A search was made for the share of Li replaced by Cd at which the density of Li (fcc) equals 4.87 g/cm³ to within 0.80 g/cm³, using MACE-MPA-0 as implemented in MACE 0.3.16. Calculations are available only at 0, 25, 75 and 100 %, so the search is confined to these settings.

The search begins at 75 %, where the value is 6.92 g/cm³. The result lies above the target. To find out which way to go, a further run at 25 % was performed, which gives 3.01 g/cm³. Between 25 % and 75 %, two adjacent settings among those available, the result passes through the target of 4.87 g/cm³ without either one falling within the tolerance. Of these, 25 % is closer, at 3.01 g/cm³, and linear interpolation suggests the target would be met at about 49 %.